The question is which of 9 crystals that contain oxygen has a volume per atom of 15.70 Å³, within 0.50 Å³. The volume per atom is calculated with MACE-MPA-0+D3(BJ) in MACE, one candidate at a time. The mean atomic mass is available for all candidates. The table shows it.

| candidate | mean atomic mass (u) |
|---|---|
| LaTaPb2O6 (C2/m) | 83.03 |
| Mg3BeO4 (P3m1) | 18.24 |
| NaSbO3 (Cmcm) | 38.55 |
| RbO (Immm) | 50.73 |
| KYSn2O6 (I-42m) | 46.14 |
| LuScAl2O6 (R3) | 36.99 |
| MgSiO3 (Ibam) | 20.08 |
| Hf3TiO8 (Pmm2) | 59.28 |
| Sr3TeO2 (P-3m1) | 70.41 |

The choice of candidates relies on earlier results for crystals that contain oxygen. There, the volume per atom mostly rises with the mean atomic mass. Those with a higher mean atomic mass mostly have a larger volume per atom.

First, NaSbO3 is tried. Its volume per atom is 11.54 Å³.

Since the value is too low, Hf3TiO8 follows. Its mean atomic mass of 59.28 u is higher. The calculation gives 10.81 Å³.

The result for Hf3TiO8 moved away from the target. This goes against the rule of thumb. The mean atomic mass is not all that counts. Since the value is too low, LaTaPb2O6 follows. Its mean atomic mass of 83.03 u is higher. The calculation gives 15.49 Å³.

The condition is fulfilled by this crystal. No further candidates are examined.